We want to know at which share of Ni replaced by Pt the shear modulus of MnFeNi6 (Fm-3m) reaches 90.79 GPa, within 0.30 GPa. We answer this with PET-OMat-S calculations in UPET 0.3.1. Runs are available at 33.3, 66.7, 83.3 and 100 % and at no other settings.

The first run, at 83.3 %, gives 90.05 GPa. That is below the target. To learn which way to go we need a second point, and at 66.7 % the result is 90.90 GPa. The result is close enough to the target of 90.79 GPa, and no further runs are needed. Interpolation between the runs puts the setting for 90.79 GPa itself at about 68.8 %.